## A crystal with a chosen maximum zone-centre phonon frequency without LO shift from among crystals of space group P3m1

Which of 16 crystals of space group P3m1 has a maximum zone-centre phonon frequency without LO shift of 312.55 cm⁻¹, within 20.00 cm⁻¹? We calculate the maximum zone-centre phonon frequency without LO shift one candidate at a time with PBEsol in VASP. For each candidate, the bulk modulus is already known from earlier calculations:

```
candidate    bulk modulus (GPa)
Zn3HgSe2S2                66.34
CuAsS2                    90.35
AlIn2N3                  151.64
BaAlSiH                   53.49
Mg2HgTe2S                 41.64
Zn4TeSeS2                 65.73
Ga4SbAs3                  63.33
Ga2CS                     90.34
ZrHf2C2N                 258.77
MgSnPbS3                  65.45
Ga3As2P                   73.95
Hf2TiC2N                 263.23
Si3Ge                     87.54
Al3CuAg                  100.87
Cd3HgTe2Se2               46.03
Ga4Sb2AsP                 60.76
```

Earlier results for crystals of space group P3m1 show that those with a higher bulk modulus mostly have a higher maximum zone-centre phonon frequency without LO shift, which guides our choice among them.

1. We start with Ga2CS, which gives 621.81 cm⁻¹.
2. To bring the value down, the search moves to a lower bulk modulus and takes Mg2HgTe2S (41.64 GPa), which gives 285.33 cm⁻¹.
3. Fitting a straight line to the last two results gives a bulk modulus near 45.58 GPa. Running Cd3HgTe2Se2, at 46.03 GPa, yields 186.65 cm⁻¹.
4. For Cd3HgTe2Se2, the value went the wrong way despite its bulk modulus, which shows that other factors matter too. The search goes on. Since the value falls short, we try Ga3As2P, whose bulk modulus is higher at 73.95 GPa. It gives 353.61 cm⁻¹.
5. A linear estimate from the last two points suggests a bulk modulus near 67.08 GPa. Of those left, Zn3HgSe2S2, at 66.34 GPa, comes closest and yields 324.16 cm⁻¹.

The target is met by Zn3HgSe2S2, with 324.16 cm⁻¹, after five runs.